Aim: find the biaxial strain in the (001) plane at which Cu3Au (Cu3Au type) has a mean nearest-neighbour distance of 2.590 Å (tolerance 0.001 Å). Method: LDA, run in SIESTA 5.4.2. Calculations are limited to the settings 0, +1.2, +2.4 and +3.6 %.

At 0 % the result is 2.597 Å.

An end setting was used first and its value is too high. Only one side is left to search, and +1.2 % comes next, with 2.590 Å. That meets the target of 2.590 Å within tolerance. No further runs needed.